The task is to find the biaxial strain in the (100) plane at which the minimum optical phonon frequency of VZn2Al (P4/mmm) reaches 167.93 cm⁻¹, within 0.70 cm⁻¹. Each run is a PBE calculation in GPAW 26.7.0. The set of permitted settings is limited to -3, -2, -1 and 0 %.

The initial run is made at 0 % and gives 158.61 cm⁻¹.
With the first run at an end of the range and its value too low, only one direction is left to explore. The workflow continues with −1 %: 163.56 cm⁻¹.
The last two runs define a straight line that meets the target at about −1.9 %. The nearest possible setting, −2 %, yields 168.04 cm⁻¹.
With this result inside the tolerance, the workflow finishes after three runs.